# Adjusting the strain along [010] under uniaxial stress to obtain a chosen density for Co2NiRh (Pmm2)

This study searches for the strain along [010] under uniaxial stress that brings the density of Co2NiRh (Pmm2) to 9.88 g/cm³, to within 0.01 g/cm³, using PBE calculations in VASP 6.6.1. Only the settings -2.4, -1.2, 0, +1.2 and +2.4 % were available for the runs.

The search begins at +2.4 %, with a result of 9.65 g/cm³. At this point the result is too low. It is known that stretching a crystal usually lowers its density. This points the search toward +1.2 %, where the value is 9.71 g/cm³. From the last two runs, a linear estimate puts the target at about -2.2 %. The closest setting available is -2.4 %, and there the result is 9.88 g/cm³. The value is close enough to the target, and the search ends after three runs.